### Finding the right pressure for the minimum direct gap of InAlN2 (P-6m2)

In this part we want to find the pressure at which the minimum direct gap of InAlN2 (P-6m2) reaches 1.627 eV, within 0.030 eV. To answer this we ran calculations with PBEsol+D3(BJ) in SIESTA 5.4.2. For the crystal structures we relied on a previous relaxation done with r2SCAN. The runs were limited to 0, 4, 8 and 16 GPa, so no other settings were available to us.

We started at 16 GPa and got 2.086 eV. The value from the first run, at the extreme setting, was too high. With only one direction left to go, we moved on to 8 GPa. This run gave 1.785 eV.

A linear estimate based on the last two runs gives about 3.8 GPa. We ran 4 GPa, as close to that as possible, and obtained 1.614 eV. That lies within the tolerance of the target, so no more runs are needed.